This memo reports a search among 10 crystals that contain chromium for one with a net spin moment per atom of 1.76 μB, to within 0.06 μB. Candidates are calculated one after another with r2SCAN using GPAW. Known values of the volume per atom, from earlier calculations, are as follows.

```
candidate  structure  volume per atom (Å³)
Cr2SbTe        P-6m2                22.217
CrRu2Si      Heusler                12.790
Li2CrSe2       P-4m2                21.305
Ti2CrN3        P-3m1                 9.348
HfCrN2         P-3m1                10.645
CrFeNiPt        Pmm2                12.940
CrTe       NiAs type                23.701
HfCrC2          R-3m                10.719
NaCrSe2         R-3m                20.719
LaCrTeO6       P-31c                13.351
```

For crystals that contain chromium, earlier results link a larger volume per atom to a larger net spin moment per atom in most cases. The choice of candidates follows that trend.

Starting with HfCrN2 gives a net spin moment per atom of 0.61 μB. Too low. Moving to a larger volume per atom, the next candidate is NaCrSe2 (20.719 Å³), which gives 0.75 μB. Next, CrTe, picked for its larger volume per atom of 23.701 Å³ because the last value was too low. It returns 2.00 μB. Drawing a straight line through the last two points places the target near a volume per atom of 23.128 Å³. Cr2SbTe (22.217 Å³) is nearest among those left and gives 1.75 μB. Result within tolerance: Cr2SbTe, with 1.75 μB. Runs made: four runs.